Using PBEsol in VASP, we calculate the band gap of 14 films that contain mercury one by one until a value of 1.483 eV, within 0.050 eV, is found.

The table below lists the mean nearest-neighbour distance of the candidates, as obtained in earlier calculations.

```
candidate	crystal structure	film	mean nearest-neighbour distance (Å)
Cd2HgSeS2(11-20)	P3m1	8.4 Å	2.50
Y3CdHg2Pt3(110)	–	8 Å, Hg at the surface	2.83
HgPbS2(11-20)	R3m	6.1 Å	2.51
Hg2SeS(11-20)	P3m1	4.3 Å	2.47
AlGaHgO4(11-20)	R3m	7.8 Å	1.87
Ti2HgSn(110)	–	7 Å, Hg at the surface	2.84
K4HgP2(11-20)	R-3m	8.4 Å	2.82
La3Cd4Hg2(11-20)	–	8 Å, Cd at the surface	3.03
HgCdTe2(11-20)	R3m	6.9 Å	2.77
Cd5HgTe3Se3(010)	Cm	6.7 Å	2.65
CsHgSe(001)	–	7 Å, Cs at the surface	2.96
Hg5Te4S(100)	Imm2	9.1 Å	2.66
ZnHgTeSe(11-20)	P3m1	8.6 Å	2.50
La3Cu4Hg2(11-20)	–	8 Å, Cu at the surface	2.73
```

Earlier results for films that contain mercury show that those with a larger mean nearest-neighbour distance mostly have a smaller band gap. This tendency guides the choice among the candidates. For Ti2HgSn(110), the first candidate, the band gap comes out as 0.000 eV. The result lies below the target. Moving to a smaller mean nearest-neighbour distance, we calculate Hg2SeS(11-20) (mean nearest-neighbour distance 2.47 Å) and find 1.461 eV. No further crystals need to be examined, since this one meets the target within the tolerance.